**TiAl (P4/mmm): the strain along [100] under uniaxial stress required for a given uniaxial stress**

It was to be found at which strain along [100] under uniaxial stress the uniaxial stress of TiAl (P4/mmm) comes to −2.8 GPa, within 0.4 GPa. For this, calculations were run with PBEsol in VASP 6.6.1. No runs can be made at settings other than -2, -1, +1 and +2 %.

At −1 %, the first run gave −1.8 GPa. The run so far gave a value that is too high, and more stretching needs more tensile stress. This points towards −2 %, which was run next and gave −3.6 GPa. No setting was found that meets the tolerance. The target of −2.8 GPa lies between the results for the neighbouring settings −2 % and −1 %, but neither is close enough. The closest is −2 %, with −3.6 GPa. A straight line between the two results reaches the target at about −1.6 %.